### Finding a crystal with a chosen electronic permittivity among crystals of space group P-43m

PBEsol calculations in VASP 6.6.1, one candidate at a time, are used to find which of 17 crystals of space group P-43m has an electronic permittivity of 6.387 to within 0.300. Known band gaps of the candidates, from earlier calculations:

\begin{tabular}{lr}
\hline
candidate & band gap (eV) \\
\hline
Na3LiBr4 & 4.21 \\
Na7LiS4 & 2.54 \\
NbAg3S4 & 1.67 \\
VCu3S4 & 1.05 \\
Mg4TiN4 & 2.33 \\
LiPF4 & 3.28 \\
Na3Li5O4 & 3.39 \\
NbAg3Se4 & 1.39 \\
Rb4TiSe4 & 2.19 \\
Mg3ZnS4 & 2.86 \\
K3Na5S4 & 2.33 \\
Be3HgS4 & 2.30 \\
Al3GaP4 & 1.49 \\
Ca4ClF7 & 5.65 \\
SiSn3C4 & 1.64 \\
KNa7Se4 & 1.99 \\
Na3TaS4 & 3.24 \\
\hline
\end{tabular}

Earlier results for crystals of space group P-43m show that those with a larger band gap mostly have a lower electronic permittivity. This guides the choice of the next candidate. Run 1, Na7LiS4: 3.590. To bring the value up, VCu3S4 is chosen for its smaller band gap (1.05 eV). Result: 7.477. A straight line through the last two results puts the target at a band gap of about 1.47 eV. Nearest remaining: Al3GaP4 (1.49 eV), which gives 8.893. Al3GaP4 does not follow the trend in band gap and moves away from the target. Proceeding with the remaining candidates. To bring the value down, Mg4TiN4 is chosen for its larger band gap (2.33 eV). Result: 6.306. This crystal meets the target within the tolerance. The search stops here.